Which of 14 crystals of two elements has a maximum atomic spin moment of 4.219 μB, within 0.100 μB? Candidates were calculated one at a time using PBEsol in SIESTA. Values of density of states near the Fermi level for all candidates, taken from previous calculations, were as follows.

| candidate | structure | DOS within 0.2 eV of the Fermi level (states/eV per atom) |
|---|---|---|
| FePt3 | R-3m | 0.99 |
| GaNi3 | Cu3Au type | 0.94 |
| NiPd | C2/m | 1.54 |
| NiPd | WC type | 1.94 |
| Co7Ru | Im-3m | 1.49 |
| CoRu | Pmm2 | 1.30 |
| Ni4Pd | C2/m | 1.65 |
| Ni3Au | Cu3Au type | 1.72 |
| MnAu5 | Cmmm | 0.37 |
| Co2Cu | P2/m | 1.12 |
| CrAu3 | Cu3Au type | 0.41 |
| Fe7Co | Im-3m | 0.78 |
| Fe4Ni3 | Immm | 0.69 |
| NiPd | Pmmn | 1.57 |

Among crystals of two elements, earlier data showed density of states near the Fermi level and maximum atomic spin moment mostly moving in opposite directions: a higher density of states near the Fermi level usually meant a smaller maximum atomic spin moment. Candidates were picked accordingly.

1. Ni4Pd was calculated first. Its maximum atomic spin moment came out at 0.686 μB.
2. To bring the value up, a lower density of states near the Fermi level was needed. MnAu5, at 0.37 states/eV per atom, was calculated and returned 4.177 μB.

The result met the target of 4.219 μB within the tolerance, so this was the crystal being sought.